We want to find the share of Ni replaced by Pd at which NiGe (Pnma) has a lattice parameter a of 5.4183 Å, to within 0.0200 Å, using PBEsol in the unnamed code. Because runs can only be done at 0, 25, 50, 75 and 100 %, the question has to be settled at one of these settings.

A first run at 0 % comes out at 5.3183 Å. Since the extreme setting we began with gave a value that was too low, the search could only proceed in one direction. Running 50 % next gave 5.5385 Å. A straight line through the last two runs reaches the target at about 23 %. The nearest available setting is 25 %, and it gives 5.4249 Å. This meets the tolerance, and the search is finished.